### Electron affinity of ZnS (wurtzite) as a function of thickness of a film with (10-10) faces

For ZnS (wurtzite), we look for the thickness of a film with (10-10) faces at which the electron affinity equals 3.818 eV within a tolerance of 0.010 eV. The answer is found by running PBE calculations in VASP 6.6.1 at several settings. Because runs are possible only at 6.7, 10, 13.3 and 16.7 Å, any setting outside this list lies beyond what the data set can address.

At 10 Å, the starting point, the calculation yields 3.764 eV. Being too low, this first value calls for a second run to find the direction. At 6.7 Å the result is 3.662 eV. Since the previous step led away from the target, the setting is changed the other way, to 13.3 Å, where the value is 3.822 eV. This meets the target of 3.818 eV within the tolerance, and the search stopped after three runs in total.